The aim here is a density of 6.25 g/cm³ for ZrVCN (P3m1), to within 0.01 g/cm³, by adjusting the biaxial strain in the (0001) plane. Each trial is a calculation with CHGNet 0.3.0 in the chgnet package. The calculations can only be carried out at a fixed set of settings, namely 0, +0.5, +1 and +1.5 %.

The first run, at +0.5 %, gives 6.34 g/cm³.

With the current result too high, physics offers a clear hint: stretching a crystal usually lowers its density. Following that hint, the search moves to +1.5 %, which gives 6.25 g/cm³.

The value now falls within the accepted range around the target, so the search is complete after two runs.